Using the unnamed code with PBE, we searched for the biaxial strain in the (001) plane that brought the mean nearest-neighbour distance of GaAlAs2 (P-4m2) to 2.4788 Å, within a tolerance of 0.0009 Å. Only the settings -1.5, -1, -0.5 and 0 % were available for the calculations.

A first calculation was performed at 0 % and yielded 2.4816 Å.

The result was too high, so the next setting was taken on the side indicated by the relation that stretching a crystal usually moves its atoms apart. -1 % was then calculated, giving 2.4728 Å.

Drawing a straight line through the last two points gave an estimate of about -0.32 %. The nearest available setting was -0.5 %, which gave 2.4772 Å.

Although the target of 2.4788 Å lay between the results for the neighbouring settings -0.5 % and 0 %, neither was within the tolerance, and the search therefore found no suitable setting. The best result was 2.4772 Å, for -0.5 %. Interpolating linearly between the two gave an estimate of about -0.32 %.